# Tuning the density of La3YO6 (Pm) through the share of La replaced by Lu

The aim of this part of the work was to locate the share of La replaced by Lu for which the density of La3YO6 (Pm) equals 7.29 g/cm³ within a tolerance of 0.10 g/cm³. The calculations were carried out with PBEsol in CP2K. Since runs are possible only at 0, 33.3, 66.7 and 100 %, the answer is restricted to these values.

We began at 0 %, where the calculation yields 6.42 g/cm³. The opening run used an extreme setting and fell short of the target. This left settings on only one side to test, so 33.3 % was tried next and yielded 7.28 g/cm³. The result is thus within the tolerance, and the search concluded after two runs in total.